**Picking one crystal from single layers by its effective electron mass**

Among 13 single layers, one with an effective electron mass of 1.69 mₑ, within 0.05 mₑ, is sought. Each candidate gets its own rev-vdW-DF2 calculation in VASP.

Band gap of each candidate, from earlier calculations:

| candidate | band gap (eV) |
|---|---|
| SnO2 | 2.6 |
| WMoO6 | 1.2 |
| In2SbCl | 0.9 |
| Mo4Se7S | 1.5 |
| AuBr | 1.8 |
| HfPt3Te4Se4 | 0.3 |
| AsPO4 | 4.3 |
| Hg2MoO4 | 2.3 |
| GeH | 1.0 |
| SnSe2 | 0.7 |
| Ga4TeSeS2 | 1.3 |
| MgSnP2S6 | 1.9 |
| SnS2 | 1.5 |

Among single layers, a larger band gap has mostly gone with a larger effective electron mass in earlier results, so that guides which candidate to try.

1. The search begins with SnSe2, whose effective electron mass is 0.33 mₑ.
2. To raise the result, the next crystal has a larger band gap: AsPO4, at 4.3 eV. Its calculation gives 1.67 mₑ.

This is the crystal sought, and the search ends.